We want to know at what biaxial strain in the (010) plane the in-plane stress of HfCd4SnO8 (P2/m) comes to 1.2 GPa, give or take 0.3 GPa. To find out, we run MACE-MPA-0 in MACE 0.3.16. You can pick from -1, -0.5, +0.5 and +1 %, and no other settings are possible for the runs.

The first setting is -0.5 %, which gives -1.3 GPa.

A value that is too low has to be corrected, and because more stretching needs more tensile stress, the correction means going to +1 %. That run gives 2.5 GPa.

Fitting a straight line to the last two points gives about +0.49 %. The closest setting we can use is +0.5 %, with a result of 1.3 GPa.

This value is close enough to the target, and we stop after three runs.